**Search for the share of Ta replaced by Nb that gives Ta2O5 (Pbam) a target band gap**

The question is at which share of Ta replaced by Nb the band gap of Ta2O5 (Pbam) reaches 4.68 eV, within 0.02 eV. Calculations with HSE06@PBE in GPAW 26.7.0 answer it. The calculations used structures relaxed earlier with r2SCAN. No runs can be made at settings other than 0, 25, 50, 75 and 100 %.

Run 1: 75 %. Result: 4.56 eV. The value falls short of the target. One result does not fix the direction. A second run at 50 % yields 4.64 eV.

Moving on in the same direction, the next run is at 0 %. The result is 4.86 eV. The target is enclosed by the runs at 0 % and 50 %. The next run is placed at 25 %. The result is 4.74 eV. The settings 25 % and 50 % are neighbours in the range. The target of 4.68 eV lies between their results. Neither result is within the tolerance. The closer one is 50 %, with 4.64 eV. A straight line between the two results reaches the target at about 40 %.